**Finding the pressure that gives HgCdTe2 (P-4m2) a set change in volume per atom**

Goal: a change in volume per atom of -2.202 % ± 0.300 % for HgCdTe2 (P-4m2), by varying the pressure. Calculations: Stillinger-Weber, LAMMPS. The calculations can be run at 1, 2, 3 and 4 GPa and at no other setting.

At 3 GPa: -6.194 %. Too low, but which way to go is not yet known. At 2 GPa: -4.300 %. A straight line through the last two runs reaches the target near 0.9 GPa. The nearest available setting, 1 GPa, gives -2.245 %. This is within the tolerance of the target, so the search ends.

Each run described so far appears below, first to last.

```
pressure (GPa)	change in volume (%)
3	-6.194
2	-4.300
1	-2.245
```